Task: among 11 crystals of space group P4/mmm that contain sulfur, find one whose density is 2.34 g/cm³, within 0.20 g/cm³. The density comes from PBEsol calculations in VASP, done one at a time. For each candidate, the mean atomic mass is already available:

| candidate | mean atomic mass (u) |
|---|---|
| HfSnSO2 | 72 |
| Li4SO | 13 |
| HgPbTeS | 142 |
| CaSn3SeS3 | 71 |
| EuSnSO2 | 67 |
| HgGeTeS | 108 |
| Na4SeS | 34 |
| LaSc2S4Br | 55 |
| MoPbSO2 | 73 |
| Mg3ZnSe3S | 51 |
| Ba2ZrSnS6 | 68 |

Earlier results for crystals of space group P4/mmm that contain sulfur show that those with a higher mean atomic mass mostly have a higher density. This guides the choice of the next candidate.

1. The search starts with MoPbSO2, which gives 7.96 g/cm³.
2. That is too high, so the next candidate has a lower mean atomic mass: Li4SO, with 13 u. It gives 1.84 g/cm³.
3. The value lies below the target, so the next candidate needs a higher mean atomic mass. Mg3ZnSe3S, with 51 u, gives 4.43 g/cm³.
4. A straight line through the last two results puts the target at a mean atomic mass of about 20 u. Of the remaining candidates, Na4SeS comes nearest, with 34 u, and gives 2.31 g/cm³.

This crystal is the one that was looked for, and the search ends after four runs.